# Screening crystals that contain niobium for a chosen density

Our goal is a crystal with a density of 5.002 g/cm³, allowing 0.400 g/cm³ either way. There are 16 crystals that contain niobium to choose from, and each calculation, done with SevenNet-0 in SevenNet, covers one of them. We already know the mean atomic mass of every candidate, as listed below.

| candidate | structure | mean atomic mass (u) |
|---|---|---|
| Nb2Au3 | I4/mmm | 155 |
| YNbO4 | I-4m2 | 41 |
| Sm2NbVO8 | I-4 | 48 |
| Ta3Nb3As2P4 | Pmm2 | 91 |
| NbWSi4 | Cmmm | 65 |
| Hf3NbO8 | Cmmm | 63 |
| NbWC2 | R-3m | 75 |
| TaNbAs2O10 | P4mm | 42 |
| BaSrHfNbO6 | Pmmm | 59 |
| LiLaTiNbO6 | F-43m | 38 |
| SrLi2TaNbO7 | P4/mmm | 41 |
| Zr2NbO6 | Immm | 41 |
| NbCuWO6 | R3 | 48 |
| TaNbN2 | Imm2 | 75 |
| HfNbIr6 | Fm-3m | 178 |
| NbMoSiC | Pmn2_1 | 57 |

This trend holds for crystals that contain niobium in earlier results: a higher mean atomic mass mostly comes with a higher density. It helps us decide which candidate to try.

As a first try we take SrLi2TaNbO7. The calculated density is 5.478 g/cm³. That's above the target. Next is LiLaTiNbO6, whose mean atomic mass is lower at 38 u, and it gives 5.073 g/cm³. This crystal meets the target, and we have found it after two runs.